Finding the thickness of a film with (100) faces that gives VO2 (P4_2/mnm) the right work function

The aim here is to find the thickness of a film with (100) faces at which the work function of VO2 (P4_2/mnm) reaches 5.581 eV, within 0.006 eV. Calculations with PBE in SIESTA provide the answer. The crystal structures used here had previously been brought to equilibrium with PBEsol. Because runs can only be performed at 4.5, 6.8, 9.1 and 11.3 Å, the question comes down to choosing among these settings.

At 6.8 Å, the opening run comes out at 5.545 eV. This result is below the target, and one run alone cannot show which way the setting should move, so the next run is made at 4.5 Å, giving 5.250 eV. The result moved the wrong way, and a run on the other side at 9.1 Å gives 5.581 eV. That is within the tolerance, so the search ends there, after three runs.